### TiO2 (rutile): the thickness of a film with (100) faces required for a given ionisation energy

What thickness of a film with (100) faces brings the ionisation energy of TiO2 (rutile) to 7.46 eV, within 0.01 eV? This was settled by calculations with WC, using SIESTA 5.4.2. Calculations are restricted to the settings 7, 9.3, 11.6 and 13.9 Å, and no others can be run.

The first run, at 9.3 Å, gave 7.57 eV. Too high a value was obtained, and one run does not show which way to go. A second run at 13.9 Å gave 7.46 eV. This agrees with the target of 7.46 eV within the tolerance. In total, two runs were made.